Which of these 12 crystals that contain calcium has a formation energy of −3.386 eV/atom, to within 0.100 eV/atom? To find out, we calculate the formation energy for one candidate at a time, using PBEsol in Quantum ESPRESSO 7.5. For each candidate, the mean nearest-neighbour distance is already known from earlier calculations. The table that follows lists them.

```
candidate,mean nearest-neighbour distance (Å)
RbCaInP2 (P-4m2),2.851
Ca2BeF6 (Immm),1.932
CaIrSi3 (I4mm),2.494
CaCdGe (P-62m),2.852
CaPbS2 (R-3m),2.861
RbCaHfNbO6 (F-43m),2.167
Ca2VBO6 (R3),1.690
Ca2MgO3 (Immm),2.240
CaZnO2 (P3m1),2.024
CaTa2Bi2O9 (I4/mmm),2.091
SrCaHf2O6 (P4/mmm),2.213
Ca3Cd2Hg (P-3m1),3.223
```

Earlier calculations on crystals that contain calcium show a trend that guides our choice: crystals of this kind with a larger mean nearest-neighbour distance mostly have a higher formation energy.

We start with CaTa2Bi2O9, whose formation energy comes out as −2.421 eV/atom. To bring the value down, a crystal with a smaller mean nearest-neighbour distance is needed. Ca2BeF6, with a mean nearest-neighbour distance of 1.932 Å, gives −3.388 eV/atom. This matches the target of −3.386 eV/atom, so this crystal is the one we were looking for. The search took two runs.